### Worked exercise: setting the lattice parameter a of BaS (rock salt) through the pressure

We wanted to find the pressure at which the lattice parameter a of BaS (rock salt) came to 6.34 Å, within 0.01 Å, and answered this with rSCAN calculations in GPAW 26.7.0. Runs could be carried out only at 0, 2, 4 and 6 GPa, so the search was restricted to these settings.

At 0 GPa, the first calculation gave 6.43 Å. The result so far was too high. Since pressure usually shortens the lattice parameters, the next run used 2 GPa, which gave 6.34 Å. With the result inside the tolerance around the target of 6.34 Å, the search finished after two runs.